The target is a longitudinal speed of sound of 5.6 km/s, within 0.1 km/s. The candidates are 8 crystals of the WC type. One candidate at a time is calculated with PBEsol in the unnamed code.

The table gives the known mean atomic mass for every candidate.

```
candidate  mean atomic mass (u)
NbC                        52.5
RuW                       142.5
TaN                        97.5
CuIr                      127.9
WC                         97.9
RhW                       143.4
AuPt                      196.0
MoC                        54.0
```

Earlier results for crystals of the WC type show a trend. Those with a higher mean atomic mass mostly have a lower longitudinal speed of sound. This guides the choice of candidate.

1. Candidate one is WC. The calculated value is 7.1 km/s.
2. The value is too high. The search moves to a higher mean atomic mass. For RhW, with 143.4 u, the result is 5.4 km/s.
3. If the last two results are joined by a straight line, the target corresponds to a mean atomic mass of roughly 138.0 u. Among those not yet calculated, RuW (142.5 u) is nearest, and the result is 5.6 km/s.

This crystal meets the target of 5.6 km/s. The search ends here.